Question: which of 12 crystals that contain indium reaches a minimum direct gap of 0.93 eV, within 0.03 eV? I answer it one calculation at a time, with r2SCAN+D3(BJ) in GPAW. From previous calculations, the candidates have the following formation energies:

| candidate | structure | formation energy (eV/atom) |
|---|---|---|
| GaIn3S4 | P3m1 | -0.761 |
| InSe | Pnnm | -0.648 |
| GaInSe2 | P-3m1 | -0.652 |
| Ga2In2Se3S | P3m1 | -0.674 |
| Ga2In4TeSe5 | Cm | -0.605 |
| Ga7InSe7S | P3m1 | -0.688 |
| GaIn3Se3S | Cm | -0.675 |
| GaInTe2 | P3m1 | -0.423 |
| InB3PN3 | Pmm2 | -0.127 |
| In2Se3 | R-3m | -0.666 |
| In2TeSe | Pmn2_1 | -0.551 |
| GaIn2Se3 | P1 | -0.669 |

Among crystals that contain indium, a higher formation energy has mostly gone with a smaller minimum direct gap in earlier results. This guides my choice. The first calculation, for In2TeSe, gives 0.73 eV. Too low a result was obtained, and the next candidate, GaInSe2, was picked for its lower formation energy of -0.652 eV/atom. Its result is 0.94 eV. That matches 0.93 eV, so the search ends here.